Selecting one of the crystals that contain germanium by its minimum direct gap

The aim is to find, among 15 crystals that contain germanium, a crystal whose minimum direct gap is 2.425 eV within 0.100 eV. Each candidate is calculated in turn with LDA in Quantum ESPRESSO 7.5.

For each candidate, the formation energy has been calculated before. These values are summarised in the table that follows.

| candidate | structure | formation energy (eV/atom) |
|---|---|---|
| Os2Ge3 | P-4c2 | -0.099 |
| Zn2GeS4 | I-42m | -0.685 |
| ZrGe5N8 | R-3m | -0.449 |
| Mg2TiGeO6 | R3 | -2.904 |
| Si7GeC8 | P3m1 | -0.192 |
| HfSiGeSnO8 | I-4m2 | -2.729 |
| GeSn5N8 | Pm | 0.000 |
| HfGeO4 | I-4m2 | -2.857 |
| Ru4Si3Ge | R3 | -0.585 |
| K2WGeF12 | Cmmm | -2.926 |
| SiGe5N8 | I-4 | -0.509 |
| La2MgGeO6 | R-3 | -3.241 |
| KGe3P3 | Pmc2_1 | -0.201 |
| HfTiGe2O6 | Fm-3m | -2.390 |
| Si4GeC5 | R3m | -0.139 |

Earlier results for crystals that contain germanium show that those with a higher formation energy mostly have a smaller minimum direct gap. This guides the choice among the candidates.

The first candidate is Ru4Si3Ge, with a minimum direct gap of 0.293 eV. The result is below the target. A lower formation energy is chosen next: Mg2TiGeO6, with -2.904 eV/atom, which gives 3.368 eV. A linear estimate from the last two results places the target near a formation energy of -2.193 eV/atom. The closest remaining candidate is HfTiGe2O6, at -2.390 eV/atom, which gives 1.770 eV. From a straight line through the last two results, the target lies at a formation energy of about -2.601 eV/atom. The next candidate is HfSiGeSnO8, with -2.729 eV/atom. Its result is 2.441 eV. This crystal meets the target within the tolerance. The search is complete.